We look for a crystal with a work function of 4.833 eV, give or take 0.070 eV, among 14 films that contain silicon. The calculations use PBEsol in the unnamed plane-wave code and are done for one candidate at a time.

From earlier calculations we already know the mean nearest-neighbour distance of every candidate. These values are collected in the following table.

```
candidate	crystal structure	film	mean nearest-neighbour distance (Å)
LaSi2(100)	I4_1/amd	8.5 Å	2.583
CoNiSi4(11-20)	R-3m	7.5 Å	2.298
MgGa2SiN4(100)	I-42m	4.5 Å	1.812
W2MoSi4Ge2(100)	Fmm2	4.6 Å	2.544
Th3Si2(101)	P4/mbm	7.3 Å	2.778
TiSi2(001)	Fddd	6.4 Å	2.529
Pt4SiGe(100)	C2/m	13.3 Å	2.426
NiIr2Si6(100)	I4/mmm	5.9 Å	2.339
Ti2VSi2Ge(010)	–	9 Å, V at the surface	2.534
CaCo2Si2(100)	I4/mmm	11.5 Å	2.374
ScCuSi(10-10)	P-62m	11.0 Å	2.531
AlPd4Si3(001)	–	12 Å, Al at the surface	2.419
Pd5PtSi3(010)	Amm2	5.6 Å	2.375
Sc4Hf2Pt9Si6(010)	–	13 Å, Hf at the surface	2.532
```

Since earlier results for films that contain silicon show the work function mostly falling as the mean nearest-neighbour distance rises, we choose candidates with this in mind.

Our first choice is Th3Si2(101), which gives 3.304 eV. This is too low, so we turn to a crystal with a smaller mean nearest-neighbour distance: NiIr2Si6(100), with 2.339 Å. It gives 4.889 eV. This crystal meets the requirement, and we stop here after two runs.